**Tuning the volume per atom of LiNbO2 (P6_3/mmc) by biaxial strain in the (0001) plane**

This search varies the biaxial strain in the (0001) plane for LiNbO2 (P6_3/mmc). The target is a volume per atom of 9.565 Å³, give or take 0.020 Å³. The calculations use PBEsol in VASP 6.6.1. Runs are possible only at 0, +1, +2 and +3 %.

First run: at 0 %, the value is 9.402 Å³.

The value so far is too low. We know that stretching a crystal usually gives it more volume. This points to +1 % as the next setting. It gives 9.558 Å³.

This falls within the tolerance of the target value, 9.565 Å³. The search ends after two runs.